## The maximum zone-centre phonon frequency without LO shift of ScN (rock salt) as a function of biaxial strain in the (111) plane

At which biaxial strain in the (111) plane does the maximum zone-centre phonon frequency without LO shift of ScN (rock salt) reach 251.9 cm⁻¹, within 2.0 cm⁻¹? This is answered here by calculations with PBE in VASP. For reference, the available settings are 0, +1, +2 and +3 %, and no others.

The first run, at 0 %, gives 282.4 cm⁻¹.

A value above the target at the outermost setting leaves settings on one side only. The next, +2 %, yields 252.0 cm⁻¹.

The result meets the target within the tolerance, which ends the search after two runs.